## Screening cadmium-doped crystals for a wanted change in volume per atom

Goal: find, among 10 cadmium-doped crystals, a crystal whose change in volume per atom is 2.02 % give or take 0.09 %. Method: PBEsol, code: unnamed code, one crystal per run. For each candidate, the distance to the site's neighbours is known from earlier calculations and is given in the following table.

```
candidate,crystal structure,defect,mean distance to neighbours (Å)
Al6GaP7,Cm,"Cd-doped, cell of 42 atoms",2.504
Al2Ga2SbAs3,Amm2,"Cd-doped, cell of 48 atoms",2.616
BaIn9Ir2,P6/mmm,"Cd-doped, cell of 24 atoms",3.130
Sc5GaN6,C2/m,"Cd-doped, cell of 24 atoms",2.331
Th3In5,Cmcm,"Cd-doped, cell of 32 atoms",3.230
PaNa3F8,I4/mmm,"Cd-doped, cell of 24 atoms",2.332
GaN,zinc blende,"Cd-doped, cell of 32 atoms",2.164
ScMnAsO,P4/nmm,"Cd-doped, cell of 32 atoms",2.419
MgGa2SiN4,I-42m,"Cd-doped, cell of 40 atoms",2.167
ScAl,R-3m,"Cd-doped, +4.5% biaxial strain in the (111) plane, cell of 32 atoms",3.008
```

A useful guide for cadmium-doped crystals: in earlier results, a larger distance to the site's neighbours mostly came with a smaller change in volume per atom. We choose candidates with this in mind. First up is Cd-doped Sc5GaN6, with a result of 1.39 %. Below target, so we go to Cd-doped GaN, whose distance to the site's neighbours is smaller at 2.164 Å. Result: 2.07 %. That is within the tolerance, so this is the crystal we were looking for.